# Finding a suitable transverse speed of sound among crystals that contain vanadium

I wanted to find out which of 16 crystals that contain vanadium had a transverse speed of sound of 5.1 km/s, within 0.1 km/s. The candidates were calculated one at a time with r2SCAN in VASP. The known mean atomic mass of the candidates is listed in the next table.

| candidate | mean atomic mass (u) |
|---|---|
| VSe (WC type) | 65 |
| VS (I4_1md) | 42 |
| TaV2N3 (R32) | 54 |
| VN (NiAs type) | 32 |
| VRu (CsCl type) | 76 |
| V2Cd2O7 (C2/m) | 40 |
| VC (rock salt) | 31 |
| VMo3 (Fm-3m) | 85 |
| VInO4 (Cmcm) | 38 |
| V2FeW (Heusler) | 85 |
| VSe (Cmcm) | 65 |
| VN (rock salt) | 32 |
| VN (wurtzite) | 32 |
| VPdPt (Pmmm) | 117 |
| VMo (Cmmm) | 73 |
| V2In (I4/mmm) | 72 |

Earlier results showed a trend for crystals that contain vanadium: those with a higher mean atomic mass mostly had a lower transverse speed of sound. This guided which candidate was tried.

1. The search began with VMo3. Its transverse speed of sound came out as 3.4 km/s.
2. Since the result was below the target, I moved to a lower mean atomic mass and took TaV2N3 (54 u). This gave 5.1 km/s.

This identified the crystal that had been sought, so no more candidates were checked.